### Finding a crystal with a given band gap among crystals that contain sulfur

Goal: one of 9 crystals that contain sulfur with a band gap of 0.783 eV, within 0.100 eV. Candidates are calculated singly with G0W0@PBEsol in VASP 6.6.1. Before these calculations, I relaxed the crystal structures with PBEsol.

The table below lists the mean atomic mass of each candidate, which is already known.

| candidate | structure | mean atomic mass (u) |
|---|---|---|
| KNbS2 | P6_3/mmc | 49.03 |
| Be2TeS | P-4m2 | 44.42 |
| GeSnS2 | Cmc2_1 | 63.86 |
| RbYS2 | R-3m | 59.62 |
| Zn3CdTeS3 | P3m1 | 66.54 |
| NaLiS | half-Heusler | 20.66 |
| LiSbS2 | R-3m | 48.21 |
| NaNbSO2 | P4/mmm | 35.99 |
| CuBS2 | I-42d | 34.62 |

The choice follows what earlier results show for crystals that contain sulfur, namely that the band gap tends to fall as the mean atomic mass rises.

1. The first candidate is NaLiS, with a band gap of 4.819 eV.
2. Above the target. A crystal with a higher mean atomic mass comes next, Zn3CdTeS3 with 66.54 u, giving 0.866 eV.

With this crystal the search is complete after two runs.